At which biaxial strain in the (11-20) plane does the volume per atom of Al2O3 (R-3c) reach 8.943 Å³? We allow a tolerance of 0.010 Å³ and find the answer with PBE calculations in VASP 6.6.1. It helps to know from the start that runs are possible only at 0, +0.75, +1.5 and +2.25 % and at no setting in between.

We begin at 0 %. This first run gives 8.755 Å³. The value so far is too low. We know that stretching a crystal usually gives it more volume, so the next setting should lie on the side this points to. We try +0.75 %, which gives 8.849 Å³. A linear estimate from the last two runs puts the target at about +1.50 %. The nearest setting we can use is +1.5 %, which gives 8.943 Å³. That result lies within the tolerance, and we can stop here. The search took three runs.